In this example, the biaxial strain in the (001) plane is sought at which the density of SrSnO3 (I4/mcm) reaches 6.38 g/cm³, within 0.02 g/cm³. The question is answered by calculations with SevenNet-0 in SevenNet 0.13.0. Calculations can be run only at the following settings: -3, -1.5, 0, +1.5 and +3 %.

The first run is made at 0 %, and a value of 6.14 g/cm³ is obtained.

A value that is too low has been obtained. As stretching a crystal usually lowers its density, the next run is made at −1.5 %. This run yields 6.26 g/cm³.

The next setting is found with a straight line through the last two runs, which meets the target at about −3.0 %. At −3 %, the nearest setting available, a value of 6.38 g/cm³ is obtained.

This is within the tolerance, so the search is complete.